Calculations with PET-OMAD-S in UPET 0.3.1 were used to find the biaxial strain in the (0001) plane that brings the in-plane stress of MgZnO2 (R3m) to -6.01 GPa within 0.60 GPa. Within this data set, the setting takes the values -2.4, -1.2, +1.2 and +2.4 % only.

The first run, at -1.2 %, gives -3.01 GPa. Because more stretching needs more tensile stress and the present value is too high, setting -2.4 % was taken next. It gave -6.12 GPa. This value lies within the tolerance of the target, and the search stops here. Interpolation between the runs places exactly -6.01 GPa at about -2.36 %.